Finding the biaxial strain in the (001) plane that gives Ga2InAs3 (I-4m2) the maximum zone-centre phonon frequency without LO shift we want

You wanted to know at which biaxial strain in the (001) plane Ga2InAs3 (I-4m2) has a maximum zone-centre phonon frequency without LO shift of 249.8 cm⁻¹, to within 0.6 cm⁻¹. I ran PBEsol in GPAW at several settings to find out. Runs are possible at -1.2, 0, +1.2 and +2.4 % and at no setting in between.

The first run, at 0 %, gave 254.8 cm⁻¹.

The value was above the target, so I added a run at +1.2 % to see the direction. That gave 249.5 cm⁻¹.

Since that falls inside the tolerance, no further runs were needed. In total it took two runs.